### Searching among crystals that contain indium for a chosen elastic constant C44

Goal: find which of 15 crystals that contain indium has an elastic constant C44 of 96 GPa, within 4 GPa. We calculate the elastic constant C44 one candidate at a time with rev-vdW-DF2 in CP2K 2026.2.

The volumes per atom of the candidates come from earlier calculations and are listed below.

| candidate | structure | volume per atom (Å³) |
|---|---|---|
| LiIn2Ir | Heusler | 17.4 |
| InSe | R3m | 30.4 |
| ZnIn2Ag | Heusler | 21.8 |
| In3AsP2 | I-4m2 | 27.4 |
| InS | P6_3/mmc | 27.0 |
| AlInTe2 | P-6m2 | 34.5 |
| Li2InAg | F-43m | 17.9 |
| Ti3InC | Pm-3m | 15.2 |
| InSe | P6_3/mmc | 30.6 |
| InTe | P6_3/mmc | 37.2 |
| LuIn3 | Cu3Au type | 24.0 |
| GaInN2 | R-3m | 11.4 |
| GaInN2 | P-4m2 | 13.9 |
| ScInN2 | R-3m | 12.2 |
| LaIn3 | Cu3Au type | 27.3 |

Among crystals that contain indium, a larger volume per atom mostly goes with a lower elastic constant C44, according to earlier results. The search uses this to pick candidates.

We start with InTe and get 7 GPa. We need a higher value and turn to Ti3InC, with a smaller volume per atom of 15.2 Å³. It returns 79 GPa. That is too low, so we move to a crystal with a smaller volume per atom: GaInN2 (R-3m), at 11.4 Å³. It gives 98 GPa. This crystal is the one the search looks for, so it stops here.